The question here is at which biaxial strain in the (0001) plane the density of Mg2SiGeO6 (R3) reaches 4.189 g/cm³, within 0.010 g/cm³. We answer it with SevenNet-0 calculations in SevenNet 0.13.0. Only the following settings are available for runs: -2, -1, 0, +1 and +2 %.

To begin, we calculate at 0 %. The result is 4.249 g/cm³. So far the value is too high, and stretching a crystal usually lowers its density. That points to +2 % as the next setting, and it gives 4.128 g/cm³.

Drawing a straight line through the last two points puts the target near +1.0 %. We run at +1 %, the closest setting we can use, and get 4.188 g/cm³. Since the value is within the tolerance, the workflow stops at this point.